Which of 10 crystals that contain hafnium has a volume per atom of 13.6 Å³, within 0.5 Å³? The volume per atom is calculated with PBEsol in VASP 6.6.1 for one candidate at a time.

For each candidate the mean atomic mass is known in advance:

| candidate | structure | mean atomic mass (u) |
|---|---|---|
| HfZnS3 | cubic perovskite | 68.01 |
| HfC2 | I4/mmm | 67.50 |
| Hf2N | P-31m | 123.66 |
| LiHfSe2 | P-3m1 | 85.84 |
| HfC | zinc blende | 95.25 |
| Hf2N | P4_2/mnm | 123.66 |
| HfO2 | P6_3mc | 70.16 |
| Hf3TiO8 | Cmmm | 59.28 |
| YHf3 | Cu3Au type | 156.09 |
| HfTe3 | P2_1/m | 140.32 |

Earlier results for crystals that contain hafnium show that those with a higher mean atomic mass mostly have a larger volume per atom. This guides the choice of candidates.

1. First candidate: Hf2N (P-31m). Its volume per atom is 14.9 Å³.
2. Above target. HfC, whose mean atomic mass is lower at 95.25 u, gives 15.5 Å³.
3. Against the rule of thumb, HfC lies further from the target. So mean atomic mass does not decide alone. The search goes on. A candidate with a lower mean atomic mass should bring the value down. The next one is LiHfSe2, whose mean atomic mass is 85.84 u, and it gives 19.1 Å³.
4. The value for LiHfSe2 departs from the target, against expectation from mean atomic mass. Other factors matter. The search continues. A candidate with a lower mean atomic mass should bring the value down. The next one is HfC2, whose mean atomic mass is 67.50 u, and it gives 11.1 Å³.
5. The last two results, joined by a straight line, place the target near a mean atomic mass of 73.23 u. HfO2, with 70.16 u, is closest of those left. Result: 13.5 Å³.

This crystal is the one sought. Search complete.